We have 11 crystals that contain gallium and want one whose band gap is 0.47 eV, plus or minus 0.10 eV. One candidate at a time, we calculate it with LDA in FLEUR MaX-R8.1. We took the structures as relaxed with PBEsol and then ran the calculations on them. The table gives the mean atomic mass for each candidate, which we have already.

| candidate | structure | mean atomic mass (u) |
|---|---|---|
| Ga2S3 | R-3c | 47 |
| VGaPt2 | Heusler | 128 |
| AlGaIr2 | P4/mmm | 120 |
| BeGaPt2 | Heusler | 117 |
| Ba2TaGaO6 | Fm-3m | 62 |
| GaTlTe2 | P4/mmm | 132 |
| Sc5GaN6 | P-6m2 | 32 |
| YSc6Ga3N10 | Pm | 35 |
| YAl2GaN4 | P-42m | 34 |
| LuGaO3 | R-3 | 59 |
| LaGa2 | P6/mmm | 93 |

For crystals that contain gallium, the mean atomic mass and the band gap have mostly moved in opposite directions in earlier results: a higher mean atomic mass, a smaller band gap. That tells us where to look next.

So we try Sc5GaN6 first, and the band gap is 0.89 eV. The result is above the target, so we pick a crystal with a higher mean atomic mass, namely Ga2S3 at 47 u, and get 0.42 eV. This is close enough to the target of 0.47 eV, so the search can stop with this crystal.